### Finding the pressure that gives AlP (zinc blende) a chosen mean nearest-neighbour distance

For AlP (zinc blende), we look for the pressure at which the mean nearest-neighbour distance comes to 2.3675 Å, within 0.0050 Å. Each run is a calculation with GFN1-xTB in tblite 0.8.0. Calculations are available only at the following settings: 0, 1.5, 3 and 6 GPa.

Our starting point is 0 GPa, which gives 2.4079 Å.

The value so far is too high. Since pressure usually brings the atoms closer together, the next setting should lie on the side this indicates, so we try 1.5 GPa. It gives 2.3916 Å.

From a straight line through the two most recent results, the target lies at about 3.7 GPa. So the next run is at 3 GPa, the nearest available setting. It gives 2.3768 Å.

The last step went the right way but not far enough, so the next run is at 6 GPa, further on. It gives 2.3508 Å.

The results for 3 GPa and 6 GPa enclose the target of 2.3675 Å. These two settings are neighbours, so there is nothing in between to try, and neither result lies within the tolerance. The closest result is the one for 3 GPa, namely 2.3768 Å. On a straight line between the two, the target corresponds to roughly 4.1 GPa.